The question was at which share of C replaced by Ge the mean nearest-neighbour distance of SnC (zinc blende) would reach 2.36 Å, within 0.02 Å, and we answered it with PBE calculations in VASP. Only the settings 0, 25, 50, 75 and 100 % are admissible for the calculations.

The first run, at 50 %, gave 2.39 Å.

The value so far was too high. One point could not tell us the direction, so a second run at 25 % was needed, and it gave 2.31 Å.

No available setting gave a result within the tolerance of the target. The two neighbours 25 % and 50 % straddled 2.36 Å, and 50 % was the closer of them, with 2.39 Å. A straight line through both results crossed the target near 41 %.